Finding the biaxial strain in the (0001) plane that gives In4TeSe2S (R3m) the density we want

We want the biaxial strain in the (0001) plane at which the density of In4TeSe2S (R3m) reaches 5.48 g/cm³, within 0.01 g/cm³, and we find it with MACE-MPA-0+D3(BJ) calculations in MACE. The runs are limited to -2.25, -1.5, -0.75 and 0 %, and nothing in between.

We begin with 0 %, which gives 5.31 g/cm³. Right now we are too low. Here the physics helps: stretching a crystal usually lowers its density. That points us to -1.5 %, which gives 5.42 g/cm³.

A straight line through our last two results says about -2.32 %. We pick -2.25 %, the setting nearest to it, and get 5.48 g/cm³. That is within the tolerance, so we stop here after three runs.

The table below lists every run from above, in the order we ran them.

| strain (%) | density (g/cm³) |
|---|---|
| 0 | 5.31 |
| -1.5 | 5.42 |
| -2.25 | 5.48 |